The aim here is to find the biaxial strain in the (010) plane at which ScAl4InN6 (Cm) attains an in-plane stress of 4.752 GPa, to within 0.400 GPa. The answer comes from calculations with PBEsol, run in GPAW 26.7.0. Calculations are available only at the following settings: -1.5, -0.75, +0.75 and +1.5 %.

At +0.75 %, the starting point, the calculation returns 2.263 GPa.

It is well established that more stretching needs more tensile stress. As the current result was too low, the setting +1.5 % was the sensible next choice, and it returned 4.556 GPa. With this result inside the tolerance, the search is complete after two runs.